# The density of ZnCd5Se3S3 (P3m1) as a function of biaxial strain in the (0001) plane

At which biaxial strain in the (0001) plane does ZnCd5Se3S3 (P3m1) reach a density of 5.293 g/cm³, within 0.007 g/cm³? We answer this with Stillinger-Weber calculations in LAMMPS. Runs can only be done at -1, -0.5, 0, +0.5 and +1 %.

First, at 0 %: 5.273 g/cm³. It is known that stretching a crystal usually lowers its density. As the current value is too low, the search moves to -1 % and obtains 5.347 g/cm³.

A straight line through the last two runs reaches the target at about -0.27 %. The nearest available setting is -0.5 %, which gives 5.309 g/cm³. The search ends without a match. Between the neighbouring settings -0.5 % and 0 % the results bracket 5.293 g/cm³, but both miss the tolerance. -0.5 % comes closest at 5.309 g/cm³. Interpolating linearly, the target would be reached at about -0.28 %.

The following table gives each run in turn, from first to last.

| strain (%) | density (g/cm³) |
|---|---|
| 0 | 5.273 |
| -1 | 5.347 |
| -0.5 | 5.309 |